Adjusting the shear strain between [110] and [001] until BaLiF3 (cubic perovskite) has the wanted band gap

The task is to find the shear strain between [110] and [001] at which BaLiF3 (cubic perovskite) has a band gap of 6.57 eV, within 0.01 eV. I use PBEsol calculations in VASP 6.6.1 for it. I can run the calculations at 0, +1.5, +3 and +4.5 % and at no other settings.

The first result, at 0 %, is 6.61 eV. The first run was made at an extreme of the available settings, and the value obtained was too high. Only the settings on one side therefore remain, and +3 % is taken next. It gives 6.53 eV.

Going by a straight line through the last two points, the target lies at about +1.5 %. So I take +1.5 %, the nearest setting, which gives 6.57 eV. That is within the tolerance, and the search stops here.